Screening crystals of space group Cmcm that contain oxygen by density

Among 10 crystals of space group Cmcm that contain oxygen, one with a density of 5.66 g/cm³ is sought, within 0.10 g/cm³. The density comes from SevenNet-0 runs in SevenNet 0.13.0, one candidate after the other. For every candidate the mean atomic mass is known in advance:

```
candidate	mean atomic mass (u)
Ga2O3	37.49
Y3NbO7	42.87
TiSiO4	23.32
LaY2NbO7	47.42
ZrAl2O5	28.15
NbCrO4	34.82
SrPbO3	68.56
MgHf2O5	57.66
LiClO4	17.73
NaIO2F2	36.65
```

In earlier results for crystals of space group Cmcm that contain oxygen, mean atomic mass and density mostly rise together. A candidate with a higher mean atomic mass is therefore expected to have a higher density. The search starts with LiClO4, which gives 2.32 g/cm³. The last result is too low. A higher mean atomic mass points to Y3NbO7 (42.87 u), which gives 5.28 g/cm³. A linear estimate from the last two results gives a mean atomic mass of about 46.10 u. The closest remaining candidate is LaY2NbO7, with 47.42 u. It gives 5.62 g/cm³. This is the crystal that was looked for, so the search ends.